Adjusting biaxial strain in the plane normal to [111] to reach a target pressure for NaI (rock salt)

To identify the biaxial strain in the plane normal to [111] giving a pressure of 0.48 GPa (tolerance 0.04 GPa) for NaI (rock salt), we performed PBEsol calculations in the unnamed code at several settings. Runs are available at -2.5, -2.08, -1.67, -1.25, -0.42, +0.83, +1.25, +1.67 and +2.08 % and at no other settings.

A calculation at +0.83 % gives a value of −0.14 GPa. Given that stretching a crystal lowers the pressure in it, and that the value found so far is too low, the search continues at −1.25 %. The result there is 0.24 GPa. From the last two runs, a linear estimate puts the target at approximately −2.56 %. At −2.5 %, the closest available setting, the value is 0.49 GPa. As this falls within the tolerance, the search stops, having taken three runs in total.